## Biaxial strain in the (001) plane required for a target volume per atom in CsNaCd8Bi6 (Pmmm)

Target: a volume per atom of 33.44 Å³ for CsNaCd8Bi6 (Pmmm), within 0.04 Å³. Parameter: biaxial strain in the (001) plane. Method: PET-OMat-S in UPET. Runs are limited to -0.75, 0, +0.75 and +1.5 %.

At 0 %, the calculated value is 33.67 Å³.
The current result is too high. Since stretching a crystal usually gives it more volume, the next run uses −0.75 %, on the side this indicates. It gives 33.43 Å³.
The deviation from the target is within the tolerance, which ends the search.
For exactly 33.44 Å³, interpolation between the runs gives a setting of about −0.719 %.